### Finding a crystal with a specified Debye temperature among crystals of space group Cmc2_1

Which of 11 crystals of space group Cmc2_1 has a Debye temperature of 108.2 K, within 20.0 K? This was determined by calculating the Debye temperature of one candidate at a time in VASP 6.6.1 with PBEsol. For each candidate, mean nearest-neighbour distance is already known from earlier calculations and is listed here:

```
candidate	mean nearest-neighbour distance (Å)
Si2N2O	1.67
Ge2N2O	1.79
Al3PN2	1.98
Li2S3	2.25
Mg3Se2S	2.49
Li2AgI3	2.75
SiSn2C3	1.98
Cs2S3	2.60
Al3As2N	2.10
Mg3TeSe2	2.61
RbKS3	2.53
```

Earlier results for crystals of space group Cmc2_1 indicate that those with a larger mean nearest-neighbour distance mostly have a lower Debye temperature, and the choice was guided by this.

1. A first calculation for Mg3Se2S yields 265.2 K.
2. As the result is above the target, Li2AgI3 was chosen next for its larger mean nearest-neighbour distance (2.75 Å). This gives 113.4 K.

This crystal meets the tolerance and is the one that was looked for.